The workflow varies the strain along [0001] under uniaxial stress for Mg4ZnHgAs4 (P3m1). It stops when the calculated refractive index at 589 nm is within 0.001 of 4.369. All runs use r2SCAN (shifted to the HSEsol gap) in VASP 6.6.1. Calculations are restricted to the settings -4.5, -3, -1.5 and 0 %.

A first calculation is made at 0 %. It returns 4.373. An extreme setting was used first. Its result is too high. This leaves the settings on one side only. The workflow selects −3 % from them and obtains 4.304. One result at −3 % and one at 0 % lie on either side of the target. A run at −1.5 % falls between these settings. Its result is 4.366. Between −1.5 % and 0 % there is no further setting to try. The target of 4.369 falls between their two results, but both miss the tolerance. The best available setting is −1.5 %, which gives 4.366. A linear estimate puts the target at roughly −0.9 %.

The table below lists all runs described above, in the order in which they were made.

```
strain (%),refractive index at 589 nm
0,4.373
-3,4.304
-1.5,4.366
```